What share of Ge replaced by Sn gives GeS2 (P4_2/nmc) the electronic permittivity we want?

We want the share of Ge replaced by Sn at which GeS2 (P4_2/nmc) has an electronic permittivity of 5.536, to within 0.009, and we find it with r2SCAN+D3(BJ)-ATM calculations in the unnamed code. The choice is limited to the settings that can actually be calculated, namely 0, 25, 50, 75 and 100 %.

We start at 25 % and get 5.583.

The value is above the target, and it is not yet clear which way the setting should change. At 0 % the result is 5.534.

This is close enough to the target of 5.536, and the search stops.

To hit 5.536 exactly, interpolation between the runs points to roughly 1.0 %.